This search covers 12 crystals of three elements. It looks for a minimum direct gap of 6.6 eV, within 0.2 eV. Each run is an mTASK calculation in VASP for a single candidate. The calculations used structures relaxed earlier with HSE06. The following table gives each candidate with its mean atomic mass, known beforehand.

<table>
<tr><th>candidate</th><th>structure</th><th>mean atomic mass (u)</th></tr>
<tr><td>NaScO2</td><td>R-3m</td><td>24.99</td></tr>
<tr><td>Li9BiSb2</td><td>Immm</td><td>42.91</td></tr>
<tr><td>W3MoO12</td><td>I4mm</td><td>52.47</td></tr>
<tr><td>KTaO3</td><td>cubic perovskite</td><td>53.61</td></tr>
<tr><td>LiScO2</td><td>R-3m</td><td>20.97</td></tr>
<tr><td>SrNb6O16</td><td>Amm2</td><td>39.18</td></tr>
<tr><td>AgInTe2</td><td>I-42d</td><td>119.47</td></tr>
<tr><td>ScGa3N4</td><td>P-43m</td><td>38.77</td></tr>
<tr><td>Mg2PN3</td><td>Cmc2_1</td><td>20.27</td></tr>
<tr><td>BaNb6O16</td><td>Amm2</td><td>41.34</td></tr>
<tr><td>ScAgO2</td><td>R-3m</td><td>46.21</td></tr>
<tr><td>ScAuO2</td><td>R-3m</td><td>68.48</td></tr>
</table>

Earlier results cover crystals of three elements. Within this group, the minimum direct gap is mostly smaller when the mean atomic mass is higher. This trend guides the next choice.

1. Run 1: SrNb6O16. Result: 3.4 eV.
2. The value lies below the target. So the next candidate should have a lower mean atomic mass. LiScO2 is chosen, at 20.97 u. Its result is 6.6 eV.

The condition is fulfilled by this crystal. No further candidates are examined.